## The mean nearest-neighbour distance of Na2ZnSiO4 (Pc) as the biaxial strain in the (001) plane is varied

In this exercise we ask at which biaxial strain in the (001) plane the mean nearest-neighbour distance of Na2ZnSiO4 (Pc) reaches 1.837 Å, within 0.001 Å. We answer the question with r2SCAN calculations in VASP 6.6.1. You are limited to the settings -2.4, -1.2, 0, +1.2 and +2.4 %, and no runs can be made at values in between.

At 0 %, where we start, the calculation gives 1.834 Å.

Our current result is too low, and we know that stretching a crystal usually moves its atoms apart. This tells us which side of the range to search, and the next run, with +2.4 %, gives 1.841 Å.

The linear estimate based on the last two runs is about +1.0 %. Since +1.2 % is the nearest setting we have, we run there and find 1.838 Å.

This result is within the tolerance, which completes the search.